For Nb2NiWMo4 (P4/mmm), the biaxial strain in the (001) plane is sought that gives a mean nearest-neighbour distance of 2.744 Å, with a tolerance of 0.001 Å. All runs use PET-MAD-S 1.6 in UPET 0.3.1. Calculations can be carried out at the following settings only: 0, +0.5, +1 and +1.5 %.

The first run is made at +0.5 % and gives 2.735 Å.

At this stage the result is too low, and stretching a crystal usually moves its atoms apart. Setting +1 % is therefore run next. It gives 2.740 Å.

Estimate (straight line through the last two runs): about +1.40 %. Next run at +1.5 %, nearest available. Result: 2.744 Å.

That lies within the tolerance, and no further runs are needed.

All calculations performed are summarised in the following table, in chronological order.

| strain (%) | mean nearest-neighbour distance (Å) |
|---|---|
| 0.5 | 2.735 |
| 1 | 2.740 |
| 1.5 | 2.744 |